The band gap of crystals of space group Cc: a search for a given value

Among 16 crystals of space group Cc, a crystal with a band gap of 2.41 eV, within 0.20 eV, was sought. Candidates were calculated one after another with r2SCAN in VASP 6.6.1.

Each candidate's mean atomic mass was available in advance and is shown in the table below.

```
candidate	mean atomic mass (u)
CdPbAsP	106
AlGaS3	39
Al2Se3	58
MgZnSiGeO6	29
InAgTeSe	107
ZnSnAsP	72
AlGa2Cd3Bi3Te3	126
Ge3Sn	84
AlB2N3	15
AlGa2Sb3	89
Na4PbO3	43
GeSn3	107
AlCuSeS	50
LiPSe2	49
TiSiO4	23
Ba2SO	81
```

For crystals of space group Cc, a higher mean atomic mass had mostly coincided with a smaller band gap in earlier results, so candidates were selected with this in mind. For the first candidate, GeSn3, the calculation gave a band gap of 0.00 eV. As the result lay below the target, Al2Se3 was taken next for its lower mean atomic mass of 58 u, and it gave 2.52 eV. With this result the crystal being looked for had been found, after two runs.